## Biaxial strain in the (100) plane as a control on the mean nearest-neighbour distance of Hf2TiNbC4 (C2/m)

At which biaxial strain in the (100) plane does the mean nearest-neighbour distance of Hf2TiNbC4 (C2/m) reach 2.2218 Å, within 0.0020 Å? I answer this question with calculations using r2SCAN in the unnamed plane-wave code. The available data are limited to the settings -1.6, -0.8, 0, +0.8 and +1.6 %.

I started the search at 0 %, where the value comes out as 2.2400 Å. It is known that stretching a crystal usually moves its atoms apart. With the current value too high, this points me towards -0.8 %, where the result is 2.2306 Å. A straight line through the last two runs reaches the target at about -1.55 %. The nearest available setting is -1.6 %, and there I obtain 2.2213 Å. That is close enough to 2.2218 Å, and the search is complete.